### Matching a target band gap within crystals of four elements

Looking among 10 crystals of four elements for a band gap of 2.520 eV within 0.100 eV. Band gap is calculated for one candidate at a time, with PBE in SIESTA 5.4.2.

Known mean atomic mass of the candidates:

| candidate | structure | mean atomic mass (u) |
|---|---|---|
| ZrSnPb2O6 | Fm-3m | 72.0 |
| La3AlGa2O9 | P-3m1 | 48.5 |
| LuYSc2O6 | P4/mmm | 45.0 |
| Cs4AuRhC4 | P-3m1 | 88.0 |
| Al3CuAg3Pt | P4mm | 82.9 |
| La2AlCo2As | P4mm | 82.9 |
| MgZnRh4O8 | F-43m | 45.0 |
| Cr4AlCuTe8 | F-43m | 94.2 |
| ZrHf5C2N4 | Cmmm | 88.6 |
| NaLiTa2O6 | Amm2 | 48.8 |

The choice is guided by earlier results for crystals of four elements: where the mean atomic mass is higher, the band gap is mostly smaller. First candidate: La2AlCo2As, band gap 0.000 eV. The result is too low, so LuYSc2O6 follows, its mean atomic mass lower at 45.0 u. Result 2.490 eV. It is within tolerance, so this is the crystal sought.